Target: an effective electron mass of 1.9 mₑ, within 0.1 mₑ. Candidates: 12 crystals of space group Amm2. Each is calculated in turn with PBE, using CP2K 2026.2. All calculations use structures relaxed earlier with PBEsol. Earlier calculations give the band gap of each candidate:

| candidate | band gap (eV) |
|---|---|
| KZr2BiO6 | 3.5 |
| Sc4ZrHfO10 | 4.5 |
| TaBiSb2O10 | 0.9 |
| Al4SbAs2P | 0.7 |
| GaTlTeSe | 0.3 |
| MgZrHfO5 | 4.6 |
| KHf2BiO6 | 3.6 |
| Ga2B2PN3 | 0.6 |
| K3TaNbSbO9 | 2.2 |
| Ba2HfTiO6 | 2.8 |
| Ta3NbO10 | 2.7 |
| KTi2BiO6 | 2.4 |

Since earlier results for crystals of space group Amm2 mostly pair a larger band gap with a larger effective electron mass, the search is guided by the band gap.

Starting with K3TaNbSbO9, the calculation gives 0.5 mₑ.

Too low, so next a crystal with a larger band gap: MgZrHfO5, at 4.6 eV. It gives 1.9 mₑ.

The search is over: this is the crystal sought. Total: two runs.